# Screening crystals that contain manganese by density of states near the Fermi level

This search goes through 15 crystals that contain manganese to find one with a density of states near the Fermi level of 0.501 states/eV per atom within 0.020 states/eV per atom. Candidates are calculated one by one using PW91 in FLEUR MaX-R8.1. The crystal structures had been relaxed with PBE before these calculations. For every candidate, the mean atomic mass is known beforehand and listed here.

```
candidate   structure  mean atomic mass (u)
MnNi        CsCl type                  56.8
MnGaCo2       Heusler                  60.6
LaMnPb2        I4/mmm                 152.1
MnFeNi2        P4/mmm                  57.0
MnCoO2       I4_1/amd                  36.5
MnFeO2       I4_1/amd                  35.7
MnNiO2       I4_1/amd                  36.4
MnCoNi3Pt3       Pmm2                 109.4
MnAl2Cu        P4/mmm                  43.1
MnFeNiPd         Pmmm                  69.0
SrMnPb2        I4/mmm                 139.2
MnB              Pnma                  32.9
Mn3InC          Pm-3m                  58.3
Mn3Co2Ni        P-3m1                  56.9
MnFeCo6        P4/mmm                  58.0
```

Earlier results for crystals that contain manganese show that those with a higher mean atomic mass mostly have a higher density of states near the Fermi level. We use this to guide the choice. We start with MnNi, which gives 0.770 states/eV per atom. To bring the result down, we choose MnFeO2, whose mean atomic mass of 35.7 u is lower. Its result is 0.692 states/eV per atom. The value is above the target, so we go to a lower mean atomic mass. MnB, with 32.9 u, gives 0.509 states/eV per atom. With this result, the crystal we were after has been found.